Calculations with PBEsol+D3(BJ) in VASP are used to search 12 crystals of three elements for a band gap of 1.976 eV, within 0.080 eV. One candidate is calculated at a time. The table below lists the mean nearest-neighbour distance of each candidate, as known from earlier calculations.

| candidate | structure | mean nearest-neighbour distance (Å) |
|---|---|---|
| SrSnO3 | Imma | 2.135 |
| Hg2TeSe | R3m | 2.669 |
| In4SbAs3 | P-43m | 2.643 |
| SrSnO3 | I4/mcm | 2.150 |
| CsPbI3 | cubic perovskite | 3.325 |
| AlGa2As3 | P3m1 | 2.429 |
| SiGe2Sn3 | P3m1 | 2.605 |
| Sr3BiP | Pm-3m | 3.042 |
| SiGe2C3 | P3m1 | 1.922 |
| Cd4Te3S | P-43m | 2.627 |
| Al5InN6 | P31m | 1.897 |
| ZnCdO2 | P4/mmm | 2.243 |

Previous results for crystals of three elements suggest that a larger mean nearest-neighbour distance is mostly accompanied by a smaller band gap. The next candidate is chosen on this basis.

The first candidate is AlGa2As3, whose band gap comes out as 0.913 eV.

Since the result falls short of the target, the next candidate should have a smaller mean nearest-neighbour distance. This is Al5InN6 (1.897 Å), which gives 3.130 eV.

A linear estimate from the last two results places the target near a mean nearest-neighbour distance of 2.174 Å. The closest remaining candidate is SrSnO3 (I4/mcm), at 2.150 Å. Its result is 2.019 eV.

The search is therefore complete, with this crystal as the result after three runs.